**Search among crystals that contain silicon for a given longitudinal speed of sound**

We screen 12 crystals that contain silicon for a longitudinal speed of sound of 8.32 km/s, within 0.10 km/s, calculating one candidate after another with MACE-MPA-0 in MACE.

Earlier calculations give the volume per atom of each candidate, listed below.

| candidate | structure | volume per atom (Å³) |
|---|---|---|
| Si7GeSn2 | Cm | 23.31 |
| SnSiO4 | Cmmm | 10.21 |
| Y2Re4Si2BC | C2/m | 16.00 |
| Si4Ge3Sn3 | Imm2 | 25.21 |
| TiSiSn2O8 | Cmm2 | 10.81 |
| ZrTiMoSi6 | P2 | 14.65 |
| Ni2PtRuSi2Ge2 | P1 | 14.24 |
| LaScSi2O7 | C2 | 13.06 |
| Ti3Co3Si2Pb | P-62m | 14.81 |
| Si2Ge3Pb2C | Pmm2 | 22.76 |
| Si2PbN4 | I-42d | 12.17 |
| Si7GeSnC7 | P3m1 | 12.21 |

In crystals that contain silicon, earlier results link a larger volume per atom mostly to a lower longitudinal speed of sound. This trend guides which candidate comes next.

The search begins with LaScSi2O7, at 7.17 km/s. The result is too low. Next is SnSiO4, whose volume per atom is smaller (10.21 Å³), giving 8.36 km/s. With the target of 8.32 km/s met within tolerance, this crystal ends the search. In total, two runs were made.